Among 12 films that contain arsenic, one is sought whose ionisation energy lies within 0.06 eV of 7.43 eV. Each candidate is calculated in turn with r2SCAN in GPAW.

Values of band gap from earlier calculations are given for all candidates in the table below.

```
candidate	crystal structure	film	band gap (eV)
AlTlAsP(11-20)	P3m1	10.3 Å	0.881
ZnSnAs2(110)	I-42d	10.3 Å	0.566
B3Sb2As(100)	Imm2	3.6 Å	1.149
Al7As5N2(110)	–	14 Å, N at the surface	0.307
PbSbAsO6(11-20)	P312	10.4 Å	3.130
Al2InAs3(11-20)	P3m1	6.2 Å	0.757
Ti2Rh2AsP(110)	–	8 Å, P at the surface	0.192
BaCdAsF(100)	P4/nmm	4.4 Å	1.079
AlGa2Sb2As(010)	Imm2	8.6 Å	0.973
Al2SbAs(11-20)	R3m	6.3 Å	0.400
Ga3AlAs4(11-20)	P3m1	8.0 Å	1.780
AlIn2As2P(010)	Imm2	12.5 Å	1.423
```

Among films that contain arsenic, earlier calculations indicate that a larger band gap usually goes with a higher ionisation energy, and the search is guided accordingly.

1. BaCdAsF(100) is calculated first, giving an ionisation energy of 3.75 eV.
2. This is too low, so a crystal with a larger band gap is taken next: Ga3AlAs4(11-20), with 1.780 eV. It gives 5.55 eV.
3. Too low. Moving to a larger band gap, the search takes PbSbAsO6(11-20), whose band gap is 3.130 eV, and obtains 7.43 eV.

This crystal meets the target of 7.43 eV, which concludes the search after three runs.